### A crystal with a wanted effective electron mass among crystals of two elements

We are given 10 crystals of two elements and need one with an effective electron mass of 0.56 mₑ, to within 0.01 mₑ. Candidates are calculated one by one using TPSS in Quantum ESPRESSO. Before these calculations, all structures were relaxed with a different method, PBEsol.

The minimum direct gap of each candidate is known from earlier calculations and is listed in the table below.

```
candidate    structure  minimum direct gap (eV)
CuCl          wurtzite                      0.9
NaH          rock salt                      5.1
MgS           wurtzite                      3.7
MgS          rock salt                      4.2
ZnS           wurtzite                      2.5
BeS           wurtzite                      5.4
CaF2          fluorite                      8.2
BP         zinc blende                      3.7
CuBr          wurtzite                      0.8
CdS           wurtzite                      1.4
```

Since earlier results for crystals of two elements show that a larger minimum direct gap mostly comes with a larger effective electron mass, the minimum direct gap serves as a guide.

1. To start, we take NaH, which gives 0.48 mₑ.
2. As the value falls short of the target, the next candidate should have a larger minimum direct gap. This is BeS, at 5.4 eV, which gives 0.41 mₑ.
3. Contrary to expectation, BeS takes us further from the target, a sign that minimum direct gap is not all that counts. We continue searching. To bring the value up, the next candidate has a larger minimum direct gap: CaF2 (8.2 eV). It returns 0.56 mₑ.

Here we have found the crystal in question, and no further run is needed.